For Al4SbPS3 (P-6m2), the pressure is sought that brings the lattice parameter c to 3.44 Å, within 0.01 Å, using PET-OMat-S+D3(BJ) calculations in UPET 0.3.1. No setting other than 0, 2, 4 and 8 GPa can be run.

Run one, at 0 GPa: 3.61 Å. It is known that pressure usually shortens the lattice parameters. The value so far is too high, so the search continues with 2 GPa, which yields 3.56 Å. Drawing a straight line through the last two points puts the target near 6.8 GPa. At 8 GPa, the nearest available setting, the value is 3.44 Å. That result meets the target of 3.44 Å within the tolerance. The search stops after three runs.